Among 12 cadmium-doped crystals that contain oxygen, one with a change in volume per atom of 3.6 %, to within 0.2 %, is sought. Each candidate is calculated in turn with SevenNet-0 in SevenNet 0.13.0.

Earlier calculations give the distance to the site's neighbours for every candidate, as listed below.

| candidate | crystal structure | defect | mean distance to neighbours (Å) |
|---|---|---|---|
| Si2N2O | Cmc2_1 | Cd-doped, cell of 40 atoms | 2.14 |
| Al3GaO6 | R3 | Cd-doped, cell of 40 atoms | 2.26 |
| InGaZnO4 | R3m | Cd-doped, cell of 28 atoms | 2.19 |
| AlInCO | P3m1 | Cd-doped, cell of 36 atoms | 2.32 |
| AlInCu2O4 | R-3m | Cd-doped, cell of 32 atoms | 2.25 |
| TaNbAl2O8 | Cm | Cd-doped, cell of 36 atoms | 2.23 |
| InCu3O2 | R-3m | Cd-doped, cell of 24 atoms | 2.34 |
| Al4GeO8 | C2/m | Cd-doped, cell of 26 atoms | 2.23 |
| Al3InO6 | R3 | Cd-doped, cell of 40 atoms | 2.31 |
| VBi2AsO8 | I-4 | Cd-doped, cell of 24 atoms | 2.46 |
| AlGa2InO6 | R3 | Cd-doped, cell of 40 atoms | 2.26 |
| TiZnO3 | R3c | Cd-doped, cell of 40 atoms | 2.31 |

Earlier data on cadmium-doped crystals that contain oxygen show that the change in volume per atom is mostly smaller where the distance to the site's neighbours is larger. This holds for cadmium-doped crystals that contain oxygen and directs the search.

1. A first calculation for Cd-doped AlGa2InO6 yields 3.3 %.
2. The target lies above this value, so Cd-doped AlInCu2O4, at a smaller distance to the site's neighbours of 2.25 Å, is calculated next: 0.0 %.
3. Against expectation, Cd-doped AlInCu2O4 gives a value further from the target. The distance to the site's neighbours is not the whole story, and further candidates follow. With the value too low, the next candidate is Cd-doped Si2N2O, with a smaller distance to the site's neighbours (2.14 Å). It yields 3.5 %.

This is the crystal sought. The search took three runs.